Target: a volume per atom of 40.04 Å³, within 1.00 Å³. Candidates: 14 crystals that contain barium. Each is calculated in turn with PBE, using VASP.

Known beforehand is the mean atomic mass of every candidate:

| candidate | mean atomic mass (u) |
|---|---|
| BaNaP6 (Cm) | 43 |
| BaZn9Cr2 (P6/mmm) | 69 |
| Ba2Ge (Pnma) | 116 |
| BaZn2Ga2 (P4/nmm) | 82 |
| Ba2NbSbO6 (Amm2) | 59 |
| Ba3BiP (P-6m2) | 130 |
| Ba2SeO (P4/mmm) | 92 |
| Ba2NiMoO6 (Fm-3m) | 53 |
| Ba3CaSb2O (P4/mmm) | 102 |
| Ba3Ni4Si16 (I4/mmm) | 48 |
| BaMnSb2 (I4/mmm) | 109 |
| BaSrScNbO6 (P4/nmm) | 46 |
| Ba3ZnP2Se (P4/mmm) | 88 |
| BaCu2PI (I4mm) | 84 |

For crystals that contain barium, a higher mean atomic mass has mostly gone with a larger volume per atom in earlier results, and the choice follows this.

For Ba2SeO, the first candidate, the volume per atom is 30.44 Å³. To raise the result, the next crystal has a higher mean atomic mass: Ba2Ge, 116 u, giving 39.99 Å³. The search is over: this is the crystal sought. Total: two runs.